The aim is to identify, among 11 crystals that contain tungsten, one with a Fermi velocity of 5.608 ×10⁵ m/s within 0.080 ×10⁵ m/s, and to this end the candidates are calculated one at a time with PBE in GPAW. The crystal structures used in these calculations had previously been relaxed with PBEsol.

Each candidate's mean atomic mass is available beforehand and is given in the following table.

```json
[
  {"candidate": "TaWC2 (Pmm2)", "mean atomic mass (u)": 97.20},
  {"candidate": "RuWN2 (P3m1)", "mean atomic mass (u)": 78.23},
  {"candidate": "WSiGe (I4mm)", "mean atomic mass (u)": 94.85},
  {"candidate": "NbWC2 (Pmm2)", "mean atomic mass (u)": 75.19},
  {"candidate": "TiW2 (CdI2 type)", "mean atomic mass (u)": 138.52},
  {"candidate": "ZrWN2 (R-3m)", "mean atomic mass (u)": 75.77},
  {"candidate": "VWC2 (Pmm2)", "mean atomic mass (u)": 64.70},
  {"candidate": "AgW (Cmme)", "mean atomic mass (u)": 145.86},
  {"candidate": "CuW (R-3m)", "mean atomic mass (u)": 123.69},
  {"candidate": "WGe2 (I4/mmm)", "mean atomic mass (u)": 109.70},
  {"candidate": "TaWN2 (Pmm2)", "mean atomic mass (u)": 98.20}
]
```

The choice of candidates is guided by earlier results for crystals that contain tungsten, in which the Fermi velocity is mostly higher where the mean atomic mass is higher.

The search begins with NbWC2, whose Fermi velocity comes out as 3.626 ×10⁵ m/s.

Since this is too low, a crystal with a higher mean atomic mass is taken next: CuW, with a mean atomic mass of 123.69 u, which gives 5.647 ×10⁵ m/s.

This crystal thus meets the target of 5.608 ×10⁵ m/s, which concludes the search.